**Finding a crystal with a set volume per atom among crystals that contain aluminium**

Which of these 14 crystals that contain aluminium has a volume per atom of 11.9 Å³, within 0.6 Å³? To answer that, the candidates were calculated one at a time with TPSS in VASP 6.6.1. For each candidate, the mean atomic mass is already known, as listed below.

| candidate | mean atomic mass (u) |
|---|---|
| Al2AsN (Cm) | 35.7 |
| Al3AsP2 (Imm2) | 36.3 |
| AlIn2Sb2As (F222) | 95.8 |
| AlIn3Sb3N (R3m) | 93.8 |
| MnAlCo2 (Heusler) | 49.9 |
| AlGaIn4As3P3 (Cm) | 72.8 |
| Al5Mo (P6_322) | 38.5 |
| Al2InNi3 (P-3m1) | 57.5 |
| Al3Pt2 (P-3m1) | 94.2 |
| AlGa3As2N2 (P3m1) | 51.8 |
| Al4SbAs3 (P-43m) | 56.8 |
| AlGa2As3 (I-4m2) | 65.2 |
| Al6Co2RhRu3 (Cm) | 57.2 |
| GaAlN2 (P4/nmm) | 31.2 |

Earlier results for crystals that contain aluminium show that those with a higher mean atomic mass mostly have a larger volume per atom. That gives a sensible way to choose which candidate to try. The first candidate is AlGa3As2N2, and its volume per atom comes out at 16.7 Å³. Too high, so the next choice is a crystal whose mean atomic mass is lower. That is Al2AsN, at 35.7 u, and it comes out at 15.6 Å³. The result is above the target. I therefore moved to a crystal with a lower mean atomic mass, namely GaAlN2 (31.2 u), which gives 9.0 Å³. So the search ends here with no hit. It is worth seeing how that conclusion is reached. The results and the guiding rule together say the wanted crystal should have a mean atomic mass between 31.2 u and 35.7 u, and when I checked the candidates we had not run yet, none of them fell between those values. The closest result was GaAlN2's, at 9.0 Å³.